## AlGaAsP (Pmm2): adjusting biaxial strain in the (001) plane to reach a chosen band gap

This search fixes the biaxial strain in the (001) plane for which AlGaAsP (Pmm2) reaches a band gap of 1.98 eV, give or take 0.02 eV. Calculations: LMBJ, VASP 6.6.1. Before these calculations, another method, PBEsol, relaxes the crystal structures. We can run the calculations only at -3, -2, -1 and 0 %.

Starting point -1 %. Result: 1.86 eV.

Too low so far, and the direction is unclear from a single run. We add a run at 0 %: 1.97 eV.

The value is close enough to 1.98 eV, so the search closes after two runs.